At which pressure does the lattice parameter a of Zr3NbO8 (I4/mmm) come to 5.0896 Å, within 0.0020 Å? We answer this with PBE calculations in the unnamed plane-wave code. Only the settings 0, 1.5, 3, 4.5 and 6 GPa are available for runs.

We start at 1.5 GPa and obtain 5.0793 Å.

It is known that pressure usually shortens the lattice parameters. With the value too low, the next setting is 0 GPa, and it gives 5.0897 Å. This is within tolerance of the target, so the search ends.